The question is which of 12 niobium-doped crystals that contain oxygen has a change in volume per atom of 1.0 %, within 0.1 %. The change in volume per atom is calculated with PBEsol in VASP, for one candidate at a time.

Below, the distance to the site's neighbours of each candidate is given. All values stem from earlier calculations.

| candidate | crystal structure | defect | mean distance to neighbours (Å) |
|---|---|---|---|
| CaVO2 | C2/m | Nb-doped, cell of 32 atoms | 2.2238 |
| LaTaO4 | Cmc2_1 | Nb-doped, cell of 24 atoms | 1.9849 |
| MoO3 | ReO3 type | Nb-doped, cell of 32 atoms | 1.9496 |
| TaCrO4 | Cmmm | Nb-doped, cell of 24 atoms | 1.9918 |
| TiWO5 | Cc | Nb-doped, cell of 28 atoms | 1.9904 |
| YVO4 | I4_1/amd | Nb-doped, cell of 36 atoms | 1.8319 |
| YTaO4 | P2/c | Nb-doped, cell of 24 atoms | 2.0211 |
| ZrHf3O8 | Amm2 | Nb-doped, cell of 24 atoms | 2.0020 |
| TiSiO4 | F-43m | Nb-doped, cell of 24 atoms | 1.8691 |
| ZrHf2SnO8 | Pmmm | Nb-doped, cell of 24 atoms | 2.0373 |
| ZnO | wurtzite | Nb-doped, cell of 36 atoms | 1.9882 |
| MnWO4 | P2/c | Nb-doped, cell of 24 atoms | 2.0149 |

Earlier results for niobium-doped crystals that contain oxygen show that those with a larger distance to the site's neighbours mostly have a smaller change in volume per atom. This guides the choice.

First, Nb-doped ZrHf2SnO8 is calculated. The result is −0.4 %. The result is too low. The next candidate is Nb-doped MoO3, with a smaller distance to the site's neighbours of 1.9496 Å. It gives 1.2 %. On a straight line through the last two points, the target lies at a distance to the site's neighbours of about 1.9606 Å. Nb-doped LaTaO4, with 1.9849 Å, is nearest among those left. Its result is −0.2 %. No crystal met the target. The search rule and the computed values together suggest a distance to the site's neighbours of 1.9496 Å to 1.9849 Å. Every untried candidate lies outside this range. In total, three runs were made. The closest result was 1.2 %, obtained for Nb-doped MoO3.